# Screening crystals of four elements for a specified transverse speed of sound

Sought: one of 12 crystals of four elements with a transverse speed of sound of 2.49 km/s, within 0.08 km/s. Candidates are calculated one at a time with PET-OMat-S in UPET 0.3.1.

The table gives the mean nearest-neighbour distance of every candidate from earlier calculations.

```
candidate	structure	mean nearest-neighbour distance (Å)
Pd3Pt2IrSi3	Pm	2.4264
LaInRh2Bi	I4mm	2.8109
CoNi4Cu2Pt	P3m1	2.4880
NbW2CN2	P-6m2	2.2050
Nb2CoCuSn2	P3m1	2.6287
MgSnPbS3	P3m1	2.8008
Al2GaInSb4	I-42m	2.7162
Mn2AlCo4Ge	P4/nmm	2.4630
Co2WMoO8	P2	1.9018
HfTiCoSi2	I-4m2	2.4672
Al3In2BN6	P1	1.8213
Ta2W4C5N	Cm	2.2060
```

Earlier results for crystals of four elements show that a larger mean nearest-neighbour distance mostly goes with a lower transverse speed of sound. This guides the choice of candidates.

Starting with MgSnPbS3 gives a transverse speed of sound of 2.32 km/s.

The value lies below the target, so Al2GaInSb4 is chosen for its smaller mean nearest-neighbour distance, 2.7162 Å. It yields 2.30 km/s.

The result for Al2GaInSb4 moved away from the target, against the rule of thumb, so mean nearest-neighbour distance is not all that counts. With the result too low, Nb2CoCuSn2 is selected for its smaller mean nearest-neighbour distance (2.6287 Å). Its calculated value is 2.48 km/s.

That is close enough to the target, and this crystal is the one looked for.